### On the pressure at which W3MoO12 (Cm) attains a set volume per atom

For W3MoO12 (Cm), the pressure is varied until the volume per atom equals 13.64 Å³ within 0.04 Å³. All runs use r2SCAN in VASP 6.6.1. Only the settings 0, 2.5, 5, 7.5 and 10 GPa can be used for runs.

The search begins at 0 GPa, which gives 14.05 Å³. So far the result is too high. It is known that pressure lowers the volume per atom. The next setting was therefore 5 GPa, which gave 13.65 Å³. The target of 13.64 Å³ is met within the tolerance. The search is complete after two runs.